# The strain along [001] under uniaxial stress required for a chosen transverse strain in Y6ScInN8 (C2/m)

Our task is to locate the strain along [001] under uniaxial stress that brings the transverse strain of Y6ScInN8 (C2/m) to 0.562 %, within 0.050 %, by means of PET-MAD-S 1.6 calculations in UPET. Only the settings -2.4, -1.2, +1.2 and +2.4 % may be used for runs. Intermediate values are not accessible.

We begin at −1.2 %, which yields 0.264 %.

We know from physics that a crystal that is stretched in one direction usually shrinks across it. With the present value too low, the appropriate next setting is −2.4 %, and the calculation there gives 0.546 %. The result is within the tolerance, so the target of 0.562 % is met and no further runs are needed.